The question is which of 10 films that contain gallium has an ionisation energy of 5.672 eV, within 0.060 eV. I calculated the ionisation energy for one candidate at a time, with r2SCAN in GPAW. The structures were not relaxed with the method used here. That step was done with PBEsol. Each candidate's band gap is known from earlier calculations, as follows:

```
candidate,crystal structure,film,band gap (eV)
GaP(110),–,"10 Å, P at the surface",1.22
BaLiGaP2(100),I-4m2,7.9 Å,0.15
Ga2InAs2P(11-20),P3m1,4.0 Å,2.00
Ga3SbAs2(11-20),P3m1,8.2 Å,1.09
AlGaS3(100),C2/m,7.6 Å,1.17
AlGaCu2O4(10-10),P-3m1,7.6 Å,1.16
GaInP2(11-20),P3m1,8.0 Å,1.96
Ga5Sb2P3(110),–,"10 Å, Sb at the surface",0.15
AlGaInAs3(010),Cm,8.2 Å,1.41
Ga4InAs2P3(010),Cm,5.9 Å,0.57
```

Earlier results for films that contain gallium show that those with a larger band gap mostly have a higher ionisation energy. I used that to choose among the candidates.

I started with AlGaInAs3(010), which gives 5.358 eV. Too low, so I picked GaInP2(11-20), whose band gap is larger at 1.96 eV. Its result is 5.665 eV. That matches the target of 5.672 eV. The search ends with this crystal, after two runs.